# Tuning the median optical transition energy of AlN (wurtzite) by varying the share of N replaced by As

In this example, the share of N replaced by As is sought at which the median optical transition energy of AlN (wurtzite) reaches 9.11 eV, within 0.30 eV. The question is answered by calculations with r2SCAN (shifted to the PBE0 gap) in VASP. It should be kept in mind that runs are possible at 0, 16.7, 50, 83.3 and 100 % and at no other settings.

A value of 5.85 eV is found in the first run, which is made at 100 %. The search was started at an extreme setting, and the result came out too low. Only one direction is left open. With 50 %, the next run yields 6.61 eV. Moving in the same direction as before, the next run is made at 16.7 %. This is done because the last step went the right way but not far enough. It gives 8.98 eV. This is within the tolerance, so the search is complete.